We ask at which share of S replaced by Se the volume per atom of CuCSN (R3m) reaches 19.53 Å³, within 0.10 Å³, and answer this with PET-OMat-S calculations in UPET. Calculations are available only at the following settings: 0, 25, 50, 75 and 100 %.

We begin at 100 %, where the calculation yields 20.17 Å³.

A value that is too high at the very end of the range leaves only one direction open. The search accordingly moves to 50 %, where the result is 18.79 Å³.

From a linear estimate based on the last two runs, the target should lie near 77 %. A run at the nearest available setting, 75 %, gives 19.47 Å³.

This meets the target of 19.53 Å³ within the tolerance, which concludes the search after three runs.